For MoTe2 (single layer), the biaxial strain in its plane giving an electron affinity of 3.869 eV, with a tolerance of 0.010 eV, was searched for. The calculations were carried out at the LDA level using CP2K 2026.2. Runs are available at -1, -0.5, 0, +0.5 and +1 % only.

The search was started at +1 %. The result was 4.068 eV. A value above the target was obtained in the first run, which used a setting at one end of the range. The search is therefore continued on the one remaining side, with 0 %. The result is 3.938 eV. A straight line through the last two runs reaches the target at about -0.53 %. The nearest available setting, -0.5 %, was used next and gave 3.873 eV. The target of 3.869 eV is thus met within the tolerance, and the search is ended after three runs.